**Minimum direct gap of LuAl2BiO6 (P4/mmm) as a function of pressure**

At which pressure does the minimum direct gap of LuAl2BiO6 (P4/mmm) reach 3.132 eV, within 0.010 eV? This is determined by calculations with PBE in Quantum ESPRESSO. No settings other than 0, 2.5, 5, 7.5 and 10 GPa were considered in the calculations.

First, a run at 0 GPa is performed, giving 3.019 eV. A value that was too low was obtained in the first run, which used one of the two extreme settings. The remaining candidates all lay on one side, and 5 GPa was taken next. The result was 3.134 eV. This value lies within the tolerance, so the search was concluded after two runs.